# Crystals that contain magnesium with a given longitudinal speed of sound

The longitudinal speed of sound of 12 crystals that contain magnesium is calculated one by one with PET-OMat-S in UPET until one comes to 3.010 km/s within 0.100 km/s. Each candidate with its known mean atomic mass:

| candidate | structure | mean atomic mass (u) |
|---|---|---|
| MgHgS2 | P-4m2 | 72.25 |
| Mg2CdC3N6 | C2/m | 23.42 |
| Mg3Se2S | I-4m2 | 43.82 |
| Mg7Cd | P-6m2 | 35.32 |
| MgAg | CsCl type | 66.09 |
| Sr2MgCd3Bi2Sb2 | Cm | 119.83 |
| Mg2Zn4Te3S3 | P3m1 | 65.76 |
| Mg5Hg3Se4S4 | R3m | 72.96 |
| Mg2ZnCdO4 | P3m1 | 36.30 |
| LiMg | CsCl type | 15.62 |
| MgScB4 | Immm | 18.75 |
| MgHgW2O8 | P2 | 60.05 |

Earlier results for crystals that contain magnesium show that those with a higher mean atomic mass mostly have a lower longitudinal speed of sound. This trend guides the choice of candidates, and it applies only to crystals that contain magnesium.

First candidate: Mg2CdC3N6, giving 6.434 km/s. Above target, so a higher mean atomic mass is needed. MgHgS2, at 72.25 u, gives 3.963 km/s. The next candidate, Mg5Hg3Se4S4, has a higher mean atomic mass of 72.96 u and gives 3.859 km/s. The result exceeds the target. Next is Sr2MgCd3Bi2Sb2, whose mean atomic mass is higher at 119.83 u, and it gives 2.946 km/s. The search stops here, since this crystal meets the target. Total: four runs.